Calculations with LDA in CP2K 2026.2, done for one candidate at a time, are used to find which of 13 crystals that contain gallium has a band gap of 0.615 eV, within 0.060 eV. Listed below is the volume per atom for each candidate, as found in earlier calculations.

| candidate | volume per atom (Å³) |
|---|---|
| Al2GaIn2P5 (Cm) | 21.74 |
| Ga5In3As8 (Cm) | 24.17 |
| GaInTl2Se4 (I-42m) | 25.49 |
| Ga2Te2Se (C2/m) | 25.79 |
| Al2Ga3InAs6 (P3m1) | 23.11 |
| GaIn4P5 (Imm2) | 23.79 |
| ScAl2GaP4 (Pm) | 21.14 |
| GaInGe2Te5 (P3m1) | 26.81 |
| AlGaIn4Se3S3 (Cm) | 22.96 |
| Ga2B2AsN3 (P-6m2) | 13.49 |
| GaCd2AgSe4 (I-42m) | 25.61 |
| AlGa2As2P (P3m1) | 21.43 |
| Al3GaSb2As2 (Cmm2) | 25.17 |

For crystals that contain gallium, earlier results point to a trend: a larger volume per atom mostly comes with a smaller band gap. The choice of candidates follows it.

1. First comes GaInTl2Se4, whose band gap comes out as 0.164 eV.
2. This is too low, so a crystal with a smaller volume per atom comes next: AlGaIn4Se3S3, whose volume per atom is 22.96 Å³. It gives 1.274 eV.
3. Next is Ga5In3As8, with a volume per atom of 24.17 Å³, closest among the remaining candidates to the estimate of 24.46 Å³ from a straight line through the last two results. It gives 0.000 eV.
4. The last two results, joined by a straight line, point to a volume per atom of about 23.59 Å³. Taking GaIn4P5 (23.79 Å³), the closest remaining, gives 0.626 eV.

With this crystal found, the search is complete after four runs.